## Looking through films that contain lead for a given electron affinity

Which of 8 films that contain lead has an electron affinity of 2.768 eV, within 0.040 eV? We calculate the electron affinity for one candidate at a time with PW91 in VASP. Before these calculations, the structures were relaxed with a different method, PBE. The table below gives the band gap for each candidate, as obtained in earlier calculations.

\begin{tabular}{lrrr}
\hline
candidate & crystal structure & film & band gap (eV) \\
\hline
CsPbBr3(010) & Pnma & 9.3 Å & 3.28 \\
SnPb2SeS2(11-20) & P3m1 & 8.5 Å & 1.10 \\
Pb3SeS2(100) & C2/m & 19.3 Å & 0.45 \\
Pb3TeSe2(010) & C2/m & 20.2 Å & 0.39 \\
Pb5Te2Se3(100) & C2/m & 19.4 Å & 0.55 \\
PbS(10-10) & P6\_3mc & 10.7 Å & 0.82 \\
SnPb2Se2S(11-20) & P3m1 & 8.6 Å & 1.00 \\
Pb4SeS3(10-10) & R-3m & 6.2 Å & 0.30 \\
\hline
\end{tabular}

To choose the next candidate, we rely on a trend seen in earlier results for films that contain lead: a larger band gap mostly comes with a smaller electron affinity.

For the first candidate, Pb4SeS3(10-10), the calculation gives 4.354 eV. To bring the result down, we choose SnPb2SeS2(11-20), whose band gap is larger at 1.10 eV. The calculation gives 3.373 eV. The value is too high. CsPbBr3(010) has a larger band gap, namely 3.28 eV, so it comes next, giving 2.771 eV. Its value matches the target of 2.768 eV within the tolerance, so this is the crystal the search was meant to find.